## Volume per atom of Ba2MnFeO6 (P4/mmm) as a function of biaxial strain in the (001) plane

At which biaxial strain in the (001) plane does Ba2MnFeO6 (P4/mmm) reach a volume per atom of 11.88 Å³, to within 0.02 Å³? This is settled by PBEsol calculations run in VASP 6.6.1. Runs can be done at -1.6, -0.8, 0, +0.8 and +1.6 % only.

At 0 %, the first calculation returns 11.77 Å³. Because stretching a crystal usually gives it more volume, a value that is too low means stepping toward +1.6 %. Result: 12.00 Å³. The target should fall at about +0.77 %, going by a straight line through the last two runs. +0.8 % is the nearest available choice and gives 11.88 Å³. That is within tolerance, so the search stops here.

All runs described above are listed below in the order they were made.

```
strain (%)  volume per atom (Å³)
0                          11.77
1.6                        12.00
0.8                        11.88
```